Using UPET at the PET-OMAD-S level, we search for the biaxial strain in the (001) plane that brings the in-plane stress of Si2GeC (P-4m2) to −3.612 GPa within 0.300 GPa. Within this study, simulations are restricted to -2, -1, +1 and +2 %.

At +2 %, the initial calculation yields 3.181 GPa. Physical reasoning sets the next step: more stretching needs more tensile stress. As the value is too high, the search continues at +1 % and obtains 1.833 GPa.

Linear estimation from the last two points suggests about −3.0 %, so −2 % is run next, yielding −3.528 GPa. After three runs, −2 % is found to give −3.528 GPa, which meets the target of −3.612 GPa.